Screening of crystals of four elements for a chosen effective hole mass

Among 11 crystals of four elements, one with an effective hole mass of 3.1 mₑ, within 0.1 mₑ, was sought by calculating candidates in sequence with CP2K 2026.2 and PBE+D3. Earlier calculations provide the following values of the minimum direct gap for the candidates.

```
candidate            minimum direct gap (eV)
Zn4Te2SeS (Amm2)                       0.875
KCuAgI3 (Pmm2)                         1.337
MgZnSn2O4 (I4mm)                       1.549
LiAs2HO6 (R32)                         0.445
AlGaInAs3 (Cm)                         0.403
CuSeCN (R3m)                           2.070
Al2GaAs2P (Cm)                         1.677
Al2In3As4P (R3m)                       0.308
Li4PbSe2I2 (P4/mmm)                    0.759
Zn3Cd5SeS7 (R3m)                       1.135
LiP2HO6 (R32)                          2.872
```

For crystals of four elements, earlier results indicate that the effective hole mass is mostly larger where the minimum direct gap is larger. I chose the candidates accordingly.

I began with MgZnSn2O4, which gave 1.5 mₑ.

With the result too low, a larger minimum direct gap was called for, and LiP2HO6 (2.872 eV) came next, giving 3.1 mₑ.

This crystal is the one that was sought, and the search ended after two runs.